**Target ionisation energy of SiGe2P3 (single layer) by varying the biaxial strain in its plane**

We searched for the biaxial strain in its plane that brings the ionisation energy of SiGe2P3 (single layer) to 5.741 eV within 0.007 eV, using PBE+D3(BJ) in CP2K. All crystal structures had been relaxed with PBE before these calculations. The calculations are limited to 0, +1.5, +3 and +4.5 %.

The first run, at 0 %, gives 5.782 eV. Since the first run was already at an end of the range and came out too high, all remaining settings lie on one side. +3 % is next and gives 5.686 eV.

A linear estimate from the last two runs puts the target at about +1.3 %, so we run the closest setting, +1.5 %, and get 5.736 eV. That is within tolerance, so no further run is needed. The search took three runs.